Among 9 crystals of space group P6_3/mmc that contain oxygen, a crystal with a degree of spin polarisation near the Fermi level of 52.82 %, within 3.00 %, is sought. Candidates are calculated one after another with PBEsol, using Quantum ESPRESSO 7.5. The mean nearest-neighbour distance of each candidate is known from earlier calculations and is listed below.

```
candidate  mean nearest-neighbour distance (Å)
NiAgO2                                   1.971
YFeO3                                    1.968
VCuO2                                    1.893
NiO                                      1.961
MnSbO3                                   1.994
NaNiO2                                   1.994
ScMnO3                                   1.949
BaCoO3                                   2.054
NiAuO2                                   1.971
```

For crystals of space group P6_3/mmc that contain oxygen, the degree of spin polarisation near the Fermi level is mostly higher where the mean nearest-neighbour distance is larger, according to earlier results. This relation informs the selection.

The search starts with NaNiO2, for which the calculation gives 75.87 %. The result lies above the target. Moving to a smaller mean nearest-neighbour distance, the next candidate is NiO (1.961 Å), which gives 16.66 %. This is below the target, so a crystal with a larger mean nearest-neighbour distance is taken next. The choice is NiAuO2, whose mean nearest-neighbour distance is 1.971 Å, and it gives 53.43 %. The result matches the target of 52.82 % within the tolerance, so this crystal is the one sought, found after three runs.